Task: find the strain along [111] under uniaxial stress at which ZrCu (CsCl type) has a density of 7.275 g/cm³, within 0.007 g/cm³. The runs use MEAM in LAMMPS. We can run the calculation at 0, +1.5, +3 and +4.5 % only.

The first run is at 0 %. It gives 7.427 g/cm³.
So far the value is too high. Since stretching a crystal usually lowers its density, we move to +3 %. The result is 7.325 g/cm³.
The last two runs give a straight line. It reaches the target at about +4.5 %. We run at +4.5 %, the nearest setting, and get 7.277 g/cm³.
The value lies within the tolerance, so we stop.